The volume per atom of AlBN2 (Amm2) is to be brought to 9.18 Å³, within 0.03 Å³, by adjusting the pressure. Each setting is calculated with rev-vdW-DF2 using VASP 6.6.1. Calculations are available only at the following settings: 0, 1, 2 and 3 GPa.

The first setting tried is 1 GPa, and the value there is 9.57 Å³. As the result to date is too high, and because pressure lowers the volume per atom, the search moves to 2 GPa. This gives 9.37 Å³.

A linear estimate from the last two runs puts the target at about 2.9 GPa. The closest setting available is 3 GPa, and it gives 9.19 Å³. That is close enough to 9.18 Å³, and no further runs are made. In total three runs were needed.